At which share of I replaced by Br does the density of SnH5CI3N2 (Amm2) reach 3.441 g/cm³, within 0.020 g/cm³? Calculations with LDA in VASP 6.6.1 answer this. We are restricted to the settings 0, 33.3, 66.7 and 100 %, since these are the only ones for which calculations can be run.

A first calculation at 0 % yields 3.872 g/cm³. The first run used a setting at one end of the available range, and its value came out too high. Only the settings on one side of it therefore remain, and the next is 66.7 %, which gives 3.514 g/cm³. We moved the right way, though not far enough, and so continue to 100 %, which yields 3.429 g/cm³. That is within the tolerance, and the search stops here. For completeness, interpolation between the runs gives about 95.3 % for exactly 3.441 g/cm³.

It is useful to see the whole sequence at once, and the table below gives each run in the order in which it was made.

```
share replaced (%),density (g/cm³)
0,3.872
66.7,3.514
100,3.429
```